Finding the biaxial strain in the (111) plane at which AgBr (rock salt) reaches a target strain normal to the plane

At which biaxial strain in the (111) plane does the strain normal to the plane of AgBr (rock salt) reach 0.679 %, within 0.200 %? We answer this with PBEsol calculations in ABINIT. Only a fixed set of settings can be used. These are -1, -0.5, +0.5 and +1 %.

Our first calculation is at -1 %. It yields 1.549 %.

From physics we know that a crystal that is stretched in a plane usually gets thinner across it. The current value is too high, so we move to -0.5 %. The result is 0.775 %.

This meets the target. The search is over after two runs.